The question is at which share of Si replaced by Sn the lattice parameter a of Ti3TaSi4 (Pmmm) reaches 3.615 Å, within 0.004 Å. Calculations with PET-OMAD-S in UPET answer it. No runs can be made at settings other than 0, 6.25, 12.5 and 25 %.

The first run is made at 0 %. It gives 3.532 Å. Step one took the extreme setting. The value came out too low. This leaves settings on a single side. 6.25 % is chosen next. The result is 3.548 Å. By a straight line through the last two points, the target lies near 32.4 %. 25 % is the nearest setting available. It yields 3.614 Å. The tolerance is met. The search concludes with three runs in total.